## Which of the indium-doped crystals has the wanted substitution energy

Here is a search problem. Which of these 13 indium-doped crystals has a substitution energy of 0.82 eV to within 0.20 eV? We answer it with the unnamed code at the r2SCAN level, one candidate after another. Earlier calculations give the distance to the site's neighbours for each candidate, as listed here.

```json
[
  {"candidate": "Al", "crystal structure": "I4/mmm", "defect": "In-doped, cell of 36 atoms", "mean distance to neighbours (Å)": 2.9077},
  {"candidate": "Zn2SiO4", "crystal structure": "I-42d", "defect": "In-doped, cell of 42 atoms", "mean distance to neighbours (Å)": 2.1307},
  {"candidate": "BaSn3S4", "crystal structure": "Pm", "defect": "In-doped, cell of 32 atoms", "mean distance to neighbours (Å)": 2.6136},
  {"candidate": "Ge2Sn3", "crystal structure": "Cm", "defect": "In-doped, cell of 30 atoms", "mean distance to neighbours (Å)": 3.1443},
  {"candidate": "CoSi2", "crystal structure": "fluorite", "defect": "In-doped, cell of 48 atoms", "mean distance to neighbours (Å)": 2.6248},
  {"candidate": "Ge3SnTe3Se", "crystal structure": "Pm", "defect": "In-doped, cell of 32 atoms", "mean distance to neighbours (Å)": 3.1191},
  {"candidate": "Ag", "crystal structure": "fcc", "defect": "In-doped, cell of 27 atoms", "mean distance to neighbours (Å)": 2.9305},
  {"candidate": "Ta5Si3", "crystal structure": "I4/mcm", "defect": "In-doped, cell of 32 atoms", "mean distance to neighbours (Å)": 2.8550},
  {"candidate": "NbN", "crystal structure": "NiAs type", "defect": "In-doped, cell of 36 atoms", "mean distance to neighbours (Å)": 2.3136},
  {"candidate": "ZrN", "crystal structure": "rock salt", "defect": "In-doped, cell of 32 atoms", "mean distance to neighbours (Å)": 2.2940},
  {"candidate": "FeCo", "crystal structure": "CsCl type", "defect": "In-doped, cell of 32 atoms", "mean distance to neighbours (Å)": 2.5858},
  {"candidate": "NiSi2", "crystal structure": "fluorite", "defect": "In-doped, cell of 48 atoms", "mean distance to neighbours (Å)": 2.6284},
  {"candidate": "MgSiO3", "crystal structure": "R-3", "defect": "In-doped, cell of 40 atoms", "mean distance to neighbours (Å)": 2.0899}
]
```

Earlier results for indium-doped crystals show that those with a larger distance to the site's neighbours mostly have a lower substitution energy. We use this to guide the choice.

1. First up is In-doped Ge2Sn3, with a result of -0.13 eV.
2. This is too low, so a crystal with a smaller distance to the site's neighbours is chosen next: In-doped Ag, with a distance to the site's neighbours of 2.9305 Å. It gives -0.15 eV.
3. The result for In-doped Ag moved away from the target, against the rule of thumb. So the distance to the site's neighbours is not all that counts here. Being below the target, the result points to a smaller distance to the site's neighbours. For In-doped Ta5Si3 (distance to the site's neighbours 2.8550 Å), the calculation gave 1.92 eV.
4. A linear estimate from the last two results suggests a distance to the site's neighbours of roughly 2.8951 Å. We take In-doped Al, whose distance to the site's neighbours of 2.9077 Å is nearest, and get 0.84 eV.

So this crystal is the one we were looking for.